This page records a search among 10 crystals that contain scandium for a band gap of 1.09 eV, with a tolerance of 0.10 eV. Each candidate is calculated in turn with optB88-vdW in SIESTA 5.4.2.

The formation energy of each candidate is already known from earlier calculations and is listed below.

| candidate | structure | formation energy (eV/atom) |
|---|---|---|
| Sc4GeTe7 | P-3m1 | -1.0811 |
| Sc4GeSnTe8 | C222 | -0.8854 |
| LiScH2F2 | R3m | -2.1351 |
| Sc2GaInO6 | R3 | -2.9795 |
| La3ScO6 | R3 | -3.7561 |
| Mg2ScCuS4 | I-42m | -1.5604 |
| RbScO2 | P6_3/mmc | -2.8100 |
| Sc2AlInN4 | Cmmm | -1.5419 |
| LaScIr4 | F-43m | -0.7360 |
| Sc2NbVSi4 | Pm | -0.6078 |

Previous results for crystals that contain scandium point to a trend: a higher formation energy mostly comes with a smaller band gap. The search follows this trend. We start with Sc2GaInO6, which gives 2.95 eV. Too high, then, so we look for a higher formation energy and pick Mg2ScCuS4 (-1.5604 eV/atom). The result is 2.07 eV. This is above the target, so we move to a crystal with a higher formation energy, namely Sc4GeSnTe8 (-0.8854 eV/atom), which gives 0.29 eV. The linear estimate from the last two results is a formation energy of about -1.1888 eV/atom. The closest remaining candidate is Sc4GeTe7, at -1.0811 eV/atom, which gives 0.58 eV. The last two results, taken on a straight line, reach the target at a formation energy of approximately -1.4253 eV/atom. The candidate closest to this value is Sc2AlInN4 (-1.5419 eV/atom), for which the result is 0.94 eV. We have stopped the search here. The closest value we found was 0.94 eV, for Sc2AlInN4, whereas the results to date and the guiding rule put the formation energy of the wanted crystal between -1.5604 eV/atom and -1.5419 eV/atom. None of the candidates not yet tried lies within that window.